**AlCo (CsCl type): mean nearest-neighbour distance against pressure**

Target: a mean nearest-neighbour distance of 2.456 Å for AlCo (CsCl type), within 0.001 Å. The pressure is varied in PBE runs with VASP 6.6.1. We can run at 0, 1.5, 3 and 6 GPa only.

The search starts at 1.5 GPa, which gives 2.462 Å. The value so far is too high. Since pressure usually brings the atoms closer together, the next run uses 6 GPa, which gives 2.443 Å. A straight line through the two latest runs hits the target at about 2.9 GPa. At 3 GPa, the nearest available setting, the result is 2.456 Å. The result is within tolerance, which ends the search after three runs.